Finding the biaxial strain in the (0001) plane that gives Ga2SbAs (P3m1) the wanted mean nearest-neighbour distance

This memo records a search for the biaxial strain in the (0001) plane at which Ga2SbAs (P3m1) reaches a mean nearest-neighbour distance of 2.5304 Å, give or take 0.0010 Å. All runs use PET-MAD-S 1.6 in UPET. My runs are limited to 0, +1, +2 and +3 %.

The first run, at 0 %, gives 2.5220 Å. The value so far is too low. Since stretching a crystal usually moves its atoms apart, I moved to +2 %, which gave 2.5384 Å. A straight line through the last two runs reaches the target at about +1.0 %. The nearest available setting is +1 %, which gives 2.5300 Å. This is close enough to the target of 2.5304 Å, and the search ends after three runs.

Below is a summary of each run mentioned so far, kept in the order they were made.

| strain (%) | mean nearest-neighbour distance (Å) |
|---|---|
| 0 | 2.5220 |
| 2 | 2.5384 |
| 1 | 2.5300 |